At what biaxial strain in the (010) plane does the band gap of Ge2SeS (Pmn2_1) come to 0.764 eV? A result within 0.030 eV is accepted, and each run is made with LDA in SIESTA. The calculations were performed on structures previously relaxed with rev-vdW-DF2. Calculations can be carried out at the following settings only: -1.6, -0.8, 0, +0.8 and +1.6 %.

A first run is made at +1.6 %, and a value of 1.069 eV is obtained. The first run was made at the extreme setting, and the value obtained is too high. Only settings on one side remain, so +0.8 % is taken next. It gives 0.940 eV. The linear estimate from the last two runs is about −0.29 %. Since 0 % is the nearest available setting, it is chosen, and it gives 0.755 eV. The result agrees with the target within the tolerance, so the search is stopped after three runs.